Sought: a crystal among 14 crystals of space group P-6m2 with a Debye temperature of 685.2 K, to within 10.0 K. Calculations use r2SCAN in the unnamed code, one candidate after another.

Earlier calculations supply the volume per atom for all candidates, which are listed here.

```
candidate	volume per atom (Å³)
TaNbP2	15.90
WP2	16.53
W2SiGe	15.33
WN2	9.52
TaMo3N4	10.19
TaW2C3	10.74
TiTaN2	10.07
Nb3MoN4	10.50
W2MoC3	10.39
TiNbCo6	11.43
ZrTaN2	11.23
HfNb2VN4	10.37
NbW2C3	10.77
CrMoCN	9.14
```

Among crystals of space group P-6m2, a larger volume per atom mostly goes with a lower Debye temperature, according to earlier results. The choice of candidate follows this. The first calculation, for TiTaN2, gives 629.3 K. That lies below the target. Choosing a smaller volume per atom leads to CrMoCN, at 9.14 Å³, which gives 889.4 K. Since the value is too high, WN2 follows, with its larger volume per atom of 9.52 Å³. The result is 689.4 K. It is therefore the crystal that was sought, and no further candidates need checking.